# Candidates among crystals of three elements for a required density

Among 15 crystals of three elements, the one with a density of 5.843 g/cm³, within 0.300 g/cm³, was sought. The density was calculated for one candidate at a time with PBEsol in GPAW 26.7.0. The following table gives the known mean atomic mass of every candidate.

```
candidate	mean atomic mass (u)
InTlTe2 (I4/mcm)	143.6
Pd2SiGe (Pmma)	78.4
K2BrCl (R-3m)	48.4
V6BiSb3 (R3m)	88.0
AlIn3As4 (Cm)	83.9
Mg3TeC (Pm-3m)	42.5
Al3Ga3Au2 (P-4m2)	85.5
HfFeSi (Pnma)	87.5
MgIn2Te4 (I-4)	109.2
Al4CuIr (P4/mmm)	60.6
V2Cd2O7 (Fd-3m)	39.9
TiMo2N (P4/nmm)	63.4
Ru2W3Mo (Amm2)	141.6
WMoSi4 (P2_1/m)	65.4
KYS2 (R-3m)	48.0
```

For crystals of three elements, earlier results indicate that the density is mostly higher where the mean atomic mass is higher. This was taken into account when the candidates were chosen.

1. For Pd2SiGe, the first candidate, the calculation gave 8.857 g/cm³.
2. The target having been exceeded, K2BrCl was chosen for its lower mean atomic mass of 48.4 u. Its calculation gave 2.482 g/cm³.
3. A straight line through the last two results indicates a mean atomic mass near 64.2 u. Among those left, TiMo2N (63.4 u) is nearest and gave 8.405 g/cm³.
4. Drawing a straight line through the last two results gives a mean atomic mass of about 56.9 u. Calculation of Al4CuIr, the nearest remaining candidate at 60.6 u, yielded 6.046 g/cm³.

Since the result corresponds to the target of 5.843 g/cm³, this crystal was taken as the one sought.